In this exercise we ask at which strain along [010] under uniaxial stress the mean nearest-neighbour distance of GaIn3Se4 (Cm) reaches 2.5928 Å, within 0.0004 Å. We answer the question with PET-OMat-S+D3(BJ) calculations in UPET 0.3.1. The calculations in this exercise can only be run at the following settings: 0, +1.2, +2.4 and +3.6 %.

Our first run is at +2.4 %, and it comes out at 2.5955 Å. Since the value is too high and stretching a crystal usually moves its atoms apart, there is no need to test settings on the other side. The next run, at +1.2 %, produces 2.5927 Å. This result is within the tolerance, which completes the search.